### The change in volume per atom across tantalum-doped crystals and the choice of a candidate

The aim of this numerical experiment is to find, among 10 tantalum-doped crystals, one whose change in volume per atom is 2.46 % within 0.10 %. The change in volume per atom is calculated with PBEsol in VASP 6.6.1, one candidate at a time. The starting point is the distance to the site's neighbours of the candidates, taken from earlier calculations and given in the following table.

```
candidate  crystal structure                      defect  mean distance to neighbours (Å)
TiNi3As4               P-3m1  Ta-doped, cell of 32 atoms                            2.663
TiSiC2                  P3m1  Ta-doped, cell of 36 atoms                            2.023
Nb2PC               P6_3/mmc  Ta-doped, cell of 32 atoms                            2.195
Hf                       hcp  Ta-doped, cell of 36 atoms                            3.091
Si2GeSnO8               Immm  Ta-doped, cell of 48 atoms                            1.988
Zr3HfN4                Pm-3m  Ta-doped, cell of 32 atoms                            2.276
Sr3Ti2O7              I4/mmm  Ta-doped, cell of 24 atoms                            1.979
InP              zinc blende  Ta-doped, cell of 32 atoms                            2.422
YB2C2                 P4/mbm  Ta-doped, cell of 40 atoms                            2.612
Zr3HfS8                   Pm  Ta-doped, cell of 24 atoms                            2.525
```

The choice of candidate follows a trend seen in earlier results for tantalum-doped crystals: where the distance to the site's neighbours is larger, the change in volume per atom is mostly smaller.

The calculation for Ta-doped YB2C2, the first candidate, yields -2.67 %.

The result is below the target, so we continue with Ta-doped Si2GeSnO8, a candidate with a smaller distance to the site's neighbours (1.988 Å), and obtain 0.19 %.

To raise the value toward the target, a crystal with a smaller distance to the site's neighbours is chosen next: Ta-doped Sr3Ti2O7, at 1.979 Å, which gives 2.42 %.

This crystal thus meets the target within the tolerance, which concludes the search after three runs.